The thickness of a film with (001) faces is sought at which the work function of NbB (Cmcm) comes to 3.372 eV, within 0.008 eV. The work function is calculated with r2SCAN in the unnamed plane-wave code. Runs can be made only at 4.7, 6.3, 7.9 and 9.5 Å.

Starting at 4.7 Å: 3.663 eV.

Since the first run already sat at an end of the range and came out too high, every remaining candidate lies on one side of it. Next: 7.9 Å. Result: 3.395 eV.

Continuing in the same direction, to 9.5 Å: 3.376 eV.

This is within the tolerance, and the search ends.

Table of runs, in the order performed:

| thickness (Å) | work function (eV) |
|---|---|
| 4.7 | 3.663 |
| 7.9 | 3.395 |
| 9.5 | 3.376 |